The question is which of 15 films with (11-20) faces has an electron affinity of 3.89 eV, within 0.06 eV. The electron affinity is calculated with HSE06 in VASP, one candidate at a time. The input structures had been relaxed with PBEsol.

For reference, the table gives the band gap of all candidates. The numbers are from earlier calculations.

| candidate | crystal structure | film | band gap (eV) |
|---|---|---|---|
| Na2BiSbS4(11-20) | – | 8 Å, Sb at the surface | 2.40 |
| In20Sb2As3P15(11-20) | – | 10 Å, Sb at the surface | 1.53 |
| Si3Sn(11-20) | P3m1 | 8.0 Å, H-capped | 2.21 |
| HgS(11-20) | wurtzite | 4.2 Å | 2.40 |
| Ga4InP5(11-20) | R3m | 5.9 Å | 1.04 |
| MnCdTe2(11-20) | P3m1 | 4.5 Å | 2.54 |
| CdTe(11-20) | wurtzite | 9.2 Å | 2.48 |
| SiGe(11-20) | P3m1 | 5.9 Å, H-capped | 2.19 |
| Cd2AsCl(11-20) | P3m1 | 6.6 Å | 1.74 |
| MgZnO2(11-20) | P3m1 | 9.8 Å | 3.77 |
| Cd2TeS(11-20) | P3m1 | 8.7 Å | 2.43 |
| BaTiSe3(11-20) | P3m1 | 4.5 Å | 2.55 |
| YCuO2(11-20) | R-3m | 7.0 Å | 3.29 |
| LiCuBrCl(11-20) | P3m1 | 9.7 Å | 3.89 |
| CdPb3S4(11-20) | R-3m | 4.1 Å | 2.79 |

Among films with (11-20) faces, a larger band gap usually goes with a smaller electron affinity. The search uses this to pick the next candidate. Candidate one is MnCdTe2(11-20). Its calculated electron affinity is 3.14 eV. The value is too low. The next crystal, Cd2AsCl(11-20), has a smaller band gap of 1.74 eV. The result is 3.91 eV. The result is within the tolerance of the target. This crystal is the answer, found after two runs.